# Biaxial strain in the (100) plane as a means to set the density of GaSbTeSe2 (C2/m)

For GaSbTeSe2 (C2/m), the density is to reach 6.00 g/cm³, within 0.01 g/cm³. The biaxial strain in the (100) plane needed for this is found with r2SCAN+D3(BJ) calculations in VASP. Runs are available only at 0, +1, +2 and +3 %.

Starting at +2 %, the value is 5.95 g/cm³.
So far the value is too low. It is known that stretching a crystal usually lowers its density. The search therefore moves to 0 %, which gives 6.06 g/cm³.
A straight line through the last two runs reaches the target at about +1.1 %. The nearest setting available is +1 %. It gives 6.01 g/cm³.
This lies close enough to the target of 6.00 g/cm³. The search stops after three runs.